Among 17 crystals that contain nitrogen, which one has an effective hole mass of 0.419 mₑ to within 0.060 mₑ? I find out by calculating candidates one by one with LDA, in ABINIT 10.8.3.

The minimum direct gap of each candidate is known from earlier calculations and is listed below.

| candidate | minimum direct gap (eV) |
|---|---|
| YScGaN3 (P3m1) | 1.7 |
| ScAlIn2N4 (R-3m) | 2.0 |
| ScGaIn2N4 (R-3m) | 1.5 |
| YScIn2N4 (R-3m) | 2.2 |
| GaAlN2 (R3m) | 2.8 |
| AlN (rock salt) | 6.2 |
| ScInN2 (I-42d) | 2.5 |
| YAlGa2N4 (Pm) | 2.2 |
| ScAlN2 (P-4m2) | 2.8 |
| GaInN2 (I-42d) | 0.6 |
| AlBN2 (P3m1) | 5.5 |
| GaAlN2 (P3m1) | 3.1 |
| AlBN2 (R3m) | 3.8 |
| Al2InP2N (I-4m2) | 0.3 |
| GaAlN2 (P-4m2) | 3.1 |
| BN (R3m) | 4.6 |
| InAlN2 (P3m1) | 1.1 |

The choice is guided by a trend seen earlier for crystals that contain nitrogen. Where the minimum direct gap is larger, the effective hole mass is mostly larger as well. BN comes first and gives 0.891 mₑ. To bring the value down I take GaAlN2 (P3m1), whose minimum direct gap of 3.1 eV is smaller. It yields 0.722 mₑ. From the last two results, a straight line points to a minimum direct gap of about 0.4 eV. I take Al2InP2N, whose minimum direct gap of 0.3 eV is the closest remaining, and get 0.198 mₑ. Drawing a straight line through the two latest results, I expect the target at a minimum direct gap of roughly 1.5 eV. Among those left, ScGaIn2N4, at 1.5 eV, is nearest, and I obtain 0.446 mₑ. The search is complete after four runs, since this is the crystal sought.